## Determination of the pressure at which Pd3Pt2Si3Ge2 (P3m1) attains a given density

Calculations with r2SCAN in VASP are used to determine the pressure at which the density of Pd3Pt2Si3Ge2 (P3m1) equals 9.57 g/cm³, within 0.03 g/cm³. Calculations can be carried out at the following settings only: 0, 2.5, 5 and 10 GPa.

A first run is made at 0 GPa, and a value of 9.23 g/cm³ is obtained. The next setting is fixed by the observation that pressure raises the density. As the present value is too low, the run is made at 5 GPa. It gives 9.59 g/cm³. This is within the tolerance, and the search is ended. Interpolation between the calculated points places exactly 9.57 g/cm³ at roughly 4.72 GPa.